Biaxial strain in the (0001) plane as a handle on the Fermi velocity of WN (wurtzite)

At which biaxial strain in the (0001) plane does the Fermi velocity of WN (wurtzite) reach 3.87 ×10⁵ m/s, to within 0.03 ×10⁵ m/s? We answer this with PBEsol calculations in PySCF. The crystal structures were relaxed beforehand with r2SCAN. Only the settings 0, +1, +2 and +3 % are available for runs.

The first run, at 0 %, gives 3.95 ×10⁵ m/s. An extreme setting was used first, and the result was too high. The remaining candidates all lie on one side of it. Next is +1 %, with a result of 3.81 ×10⁵ m/s. The target of 3.87 ×10⁵ m/s lies between the results for 0 % and +1 %, which are neighbours among the available settings. Neither is within the tolerance, so the search ends without a match. +1 % comes closest, at 3.81 ×10⁵ m/s, and linear interpolation puts the target near +0.6 %.